For MnFeCoNi (P4mm), the share of Fe replaced by Cu yielding a density of 8.25 g/cm³ to within 0.03 g/cm³ is sought. PET-OMat-S calculations with UPET are used for this purpose. Only the settings 0, 25, 50, 75 and 100 % were accessible to the calculations.

The first run, at 100 %, gives 8.53 g/cm³. The value from the first run at an extreme setting was found to be too high, which left settings on one side only. 75 % was taken next and gave 8.39 g/cm³.

A linear estimate from the last two runs places the target near 50 %, so the closest available setting, 50 %, is used next and yields 8.25 g/cm³. The tolerance is therefore satisfied, and the search was completed after three runs.